The biaxial strain in the (111) plane that gives SiC (zinc blende) a chosen mean nearest-neighbour distance

The target is a mean nearest-neighbour distance of 1.8731 Å for SiC (zinc blende), within 0.0009 Å. The setting to vary is biaxial strain in the (111) plane. Each run uses PET-OMAD-S in UPET 0.3.1. The settings at which a calculation may be performed are restricted to -1, 0, +1 and +2 %.

The search begins at 0 %. There the value is 1.8870 Å.

So far the result was too high. It is known that stretching a crystal usually moves its atoms apart. That pointed to −1 % as the next setting. The run gave 1.8733 Å. This is within the tolerance. The search ends here.